## Looking through crystals of space group Cmmm for a set band gap

Here are 10 crystals of space group Cmmm. We want one whose band gap comes to 5.542 eV, within 0.090 eV. Candidates are calculated one after another with PBE in GPAW. Before these calculations, the structures had already been relaxed with PBEsol.

The mean atomic mass of each candidate is known in advance, as the table shows:

\begin{tabular}{lr}
\hline
candidate & mean atomic mass (u) \\
\hline
Nb2O5 & 37.97 \\
W3Mo & 161.87 \\
HfSnSe4 & 102.18 \\
Ba3HfSn2O9 & 64.79 \\
AgBiF4 & 65.47 \\
Li6ICl5 & 28.82 \\
NbRu & 96.99 \\
NbGaO4 & 37.77 \\
Al8Ni5Cu2Ir & 51.79 \\
W2MoO9 & 50.64 \\
\hline
\end{tabular}

The choice of candidates draws on a trend seen in crystals of space group Cmmm. There, a higher mean atomic mass mostly goes with a smaller band gap.

The first calculation is for Nb2O5. It yields 1.559 eV.

This is below the target. A candidate with a lower mean atomic mass should help, and Li6ICl5 has one, at 28.82 u. Its result is 5.573 eV.

This crystal is the one the search was looking for.